The band gap of SiGeO4 (P2_12_12) depends on the pressure. The setting at which it reaches 3.71 eV, within 0.02 eV, is located here by calculations with r2SCAN in VASP. The crystal structures had previously been relaxed with PBE, and these calculations were made on the relaxed structures. Only the settings 0, 2, 4 and 8 GPa are accessible to calculation.

The first run, at 8 GPa, gives 4.01 eV. A value that is too high at the extreme setting used first confines the search to one side. Accordingly, the next run is made at 2 GPa and gives 3.70 eV.

It agrees with the target of 3.71 eV within the tolerance, which concludes the search. An interpolation between the runs places the exact value of 3.71 eV at approximately 2.19 GPa.